## Search over strain along [100] under uniaxial stress for a set uniaxial stress of Co2NiSi6 (I4/mmm)

Question: at which strain along [100] under uniaxial stress does the uniaxial stress of Co2NiSi6 (I4/mmm) reach -3.703 GPa, within 0.400 GPa? Calculations with MACE-MPA-0 in MACE 0.3.16 are used to find out. Runs can be done only at -2, -1, +1 and +2 %.

The first setting tried is -1 %, which gives -1.892 GPa. Current value too high. As more stretching needs more tensile stress, -2 % is the setting to try now. It gives -3.708 GPa. This meets the target of -3.703 GPa. Search ends.